## Screening of crystals that contain zirconium by mean nearest-neighbour distance

Among 13 crystals that contain zirconium, a crystal with a mean nearest-neighbour distance of 2.28 Å is sought, within a tolerance of 0.03 Å. Each candidate is calculated in turn, with TM in VASP. For all candidates, the mean atomic mass is available in advance. The values are as follows.

```
candidate          mean atomic mass (u)
ZrTaSi (P4/nmm)                   100.1
Zr4CN (Cmmm)                       65.2
ZrMo3CN3 (Amm2)                    54.1
ZrSi3O8 (Cmmm)                     25.3
MgZrTlIr (F-43m)                  128.0
Ba2ScZrO6 (Fm-3m)                  50.7
Zr3WSi2 (Fmm2)                     85.6
ZrTaN2 (Pmma)                      75.0
ZrNb3CN3 (Amm2)                    53.0
Zr2N2O (I4/mmm)                    45.3
MgZrN2 (R-3m)                      35.9
Zr3W2N5 (P-6m2)                    71.1
ZrCo2Si2 (I4/mmm)                  53.1
```

Among crystals that contain zirconium, a higher mean atomic mass has in earlier results mostly gone with a larger mean nearest-neighbour distance, and the selection is made accordingly.

1. The search began with ZrTaSi. Its mean nearest-neighbour distance came out as 2.73 Å.
2. Too high. Following the rule of thumb, ZrMo3CN3 was chosen next for its lower mean atomic mass of 54.1 u, and it gave 2.14 Å.
3. Drawing a straight line through the previous two results pointed to a mean atomic mass of about 65.0 u. Among those left, Zr4CN (65.2 u) was closest. Its result was 2.28 Å.

This identifies the crystal in question, and no further candidates were examined.